What strain along [001] under uniaxial stress brings the mean nearest-neighbour distance of BaSrHf2O6 (P4/mmm) to 2.222 Å? We accept anything within 0.001 Å and find it with SCAN calculations in VASP. The settings we can run are -1, -0.5, 0, +0.5 and +1 %, and those are the only ones available to us.

We begin at +1 %, which gives 2.229 Å. The value so far is too high. We know that stretching a crystal usually moves its atoms apart, so the next setting should be on the side this points to. That is +0.5 %, and it gives 2.226 Å. From the last two runs, a linear estimate says about -0.17 %. We go to 0 %, as close as we can get, and the result is 2.222 Å. This result is close enough to the target of 2.222 Å, which ends the search.